### Search for the strain along [001] under uniaxial stress that gives AlIn2SbAs2 (Imm2) the wanted volume per atom

Calculations with LDA (VASP 6.6.1) were used to establish which strain along [001] under uniaxial stress brings the volume per atom of AlIn2SbAs2 (Imm2) to 27.747 Å³, with a tolerance of 0.020 Å³. Runs are restricted to -2, -1, 0, +1 and +2 %.

The first run, at +1 %, gives 27.836 Å³. It is known that stretching a crystal usually gives it more volume. With the current value too high, 0 % is chosen next and yields 27.744 Å³.

The result meets the target of 27.747 Å³ within the tolerance, which ends the search. An interpolation between the runs places the exact value of 27.747 Å³ at roughly +0.03 %.